Calculations with PBEsol in the unnamed plane-wave code were used to find the share of Se replaced by Te that brought the density of Sn4Se3S5 (R3m) to 5.057 g/cm³, within 0.020 g/cm³. Settings available for the runs: 0, 33.3, 66.7 and 100 %. Nothing in between could be run.

The series began at 100 %, with a result of 5.271 g/cm³. The first run had used a setting at one end of the range, and its result was too high. Only settings on one side were left, so 66.7 % came next. It gave 5.183 g/cm³. A linear estimate placed the target at about 19 %. The run was made at 33.3 % instead, as the nearest possible setting, and gave 5.055 g/cm³. That met the target within the tolerance. The search was closed after three runs.